For MgAg (CsCl type), we look for the pressure that brings the Fermi velocity to 12.804 ×10⁵ m/s, within 0.010 ×10⁵ m/s. The runs are done with PBEsol in FLEUR MaX-R8.1. Runs can only be done at 0, 2.5, 5 and 10 GPa. Nothing in between is available.

A first run at 0 GPa gives a value of 12.671 ×10⁵ m/s. Run 1 was at an end of the available range. The value was too low. The search continues on the one remaining side. Setting 5 GPa gives 12.810 ×10⁵ m/s. This meets the tolerance, which ends the search after two runs.